**Dependence of the mean nearest-neighbour distance of NbW2 (I4/mmm) on thickness of a film with (001) faces, with a search for a set value**

This section determines the thickness of a film with (001) faces at which the mean nearest-neighbour distance of NbW2 (I4/mmm) reaches 2.70 Å, within 0.01 Å. The answer is obtained from PET-OMat-S calculations in UPET. The available runs are restricted to the settings 4.8, 9.7, 14.5 and 19.4 Å.

The first run, at 19.4 Å, gives 2.74 Å.

Because the initial run was made at the extreme setting and its value was too high, the search could continue in one direction only. At 9.7 Å the value is 2.70 Å.

With 2.70 Å at 9.7 Å, the target of 2.70 Å is met. In total, two runs were needed.